The aim is to find the share of Ni replaced by Cu at which the transverse speed of sound of Ni (fcc) reaches 3.149 km/s, within 0.040 km/s. Calculations with PBEsol in the unnamed code are used to answer this. Only the settings 0, 25, 50, 75 and 100 % were available for the runs.

At 0 %, the first calculation gives a value of 3.433 km/s.

The opening run sat at one end of the available settings, and the value it produced was too high. The remaining candidates all lie on one side, so 25 % comes next. Its result is 3.144 km/s.

That value is close enough to the target of 3.149 km/s, and no further runs are needed.